### Hunting through crystals that contain aluminium for a target volume per atom

Among 11 crystals that contain aluminium, I looked for a volume per atom of 9.5 Å³ to within 0.4 Å³, calculating one candidate at a time with PET-OMat-S in UPET. I started from the known mean atomic mass of each candidate:

| candidate | mean atomic mass (u) |
|---|---|
| V2AlFe3 (P4/mmm) | 49.4 |
| Al3Ga2As4N (I-4m2) | 53.4 |
| LuHfNbAl (Pmm2) | 118.3 |
| BaZrAl2O6 (P2_1/c) | 37.9 |
| CrAl8Mo (C2/m) | 36.4 |
| YSc6AlN8 (C2/m) | 31.1 |
| Al4As2PN (R3m) | 37.8 |
| Ba3Al2Sn2 (Immm) | 100.5 |
| Al2InBP4 (P3m1) | 37.9 |
| Al2O3 (R-3) | 20.4 |
| ScAl2GaN4 (I-4) | 28.1 |

Earlier results offer a useful hint for crystals that contain aluminium. Those with a higher mean atomic mass mostly also have a larger volume per atom, so I chose with that in mind.

First up is Al2InBP4, with a volume per atom of 19.8 Å³. That is too high, so next comes a crystal with a lower mean atomic mass: ScAl2GaN4, with 28.1 u. It gives 11.9 Å³. By a straight line through the last two points, the target should lie at a mean atomic mass near 25.1 u. I chose Al2O3 (20.4 u) and got 9.2 Å³. This crystal fits the target of 9.5 Å³, and I stopped there after three runs.